The aim was to find, among 13 crystals that contain copper, a crystal whose product of resistivity and mean free path is 10.14 ×10⁻¹⁶ Ω m² to within 0.20 ×10⁻¹⁶ Ω m². Each candidate was calculated separately using PBEsol in VASP.

The table below gives the volume per atom of the candidates, taken from earlier calculations.

| candidate | structure | volume per atom (Å³) |
|---|---|---|
| CuRh3 | P-6m2 | 13.14 |
| Co3Cu | P-6m2 | 10.58 |
| Ti2CuW | P4/mmm | 14.84 |
| LiCu | P4/mmm | 12.33 |
| AlNiCu2 | R3m | 11.89 |
| Ti2AlCu | I4/mmm | 14.69 |
| Nb2CuRu | P4mm | 15.10 |
| CaCu2Si2 | I4/mmm | 15.79 |
| AlNiCu | P3m1 | 12.06 |
| Al2Cu2Ag | R3m | 14.07 |
| Sr2NiCuAs2 | P-6m2 | 21.41 |
| CuPt | C2 | 13.38 |
| Ni2CuRu | R3m | 11.55 |

Among crystals that contain copper, a larger volume per atom has generally gone together with a larger product of resistivity and mean free path in earlier results. The selection here is guided accordingly.

The calculation for LiCu, the first candidate, gives 8.06 ×10⁻¹⁶ Ω m². That is too low, so the next candidate should have a larger volume per atom: CuPt, at 13.38 Å³. It gave 9.73 ×10⁻¹⁶ Ω m². Draw a straight line through the last two points. It reaches the target at a volume per atom of roughly 13.64 Å³. Al2Cu2Ag, at 14.07 Å³, is the closest match left. It gives 10.00 ×10⁻¹⁶ Ω m². With this result, the crystal sought has been found, after three runs.